# Finding the pressure that gives Zn4GaCdOs2 (R-3m) a chosen volume per atom

What pressure brings the volume per atom of Zn4GaCdOs2 (R-3m) to 14.28 Å³? We accept anything within 0.07 Å³ and find it with PBE calculations in VASP 6.6.1. The settings we can run are 0, 4, 8 and 16 GPa, and those are the only ones available to us.

Starting at 0 GPa, we get 15.05 Å³. The result is too high. It helps to recall that pressure lowers the volume per atom. Following that, we try 4 GPa, which gives 14.65 Å³. Putting a straight line through the last two results puts the target at roughly 7.7 GPa. The closest setting is 8 GPa, and there we get 14.30 Å³. Close enough, so no further runs are needed.

Laid out in order, the runs look like this.

| pressure (GPa) | volume per atom (Å³) |
|---|---|
| 0 | 15.05 |
| 4 | 14.65 |
| 8 | 14.30 |